Which thickness of a film with (10-10) faces gives the target band gap in MgTe (wurtzite)

Aim: find the thickness of a film with (10-10) faces at which MgTe (wurtzite) has a band gap of 3.273 eV, within 0.009 eV. Method: HSE06@PBE, run in GPAW. The structures used here were relaxed in advance at the PBEsol level. The choice is restricted to 4, 7.9, 11.9 and 15.8 Å.

A first run is made at 11.9 Å. It gives 3.293 eV. The value is above the target. With only one run the direction is unclear, so 4 Å is tried next, giving 3.648 eV. Further from the target than before. Reversing direction, the run at 15.8 Å gives 3.271 eV. This is close enough, and the search ends.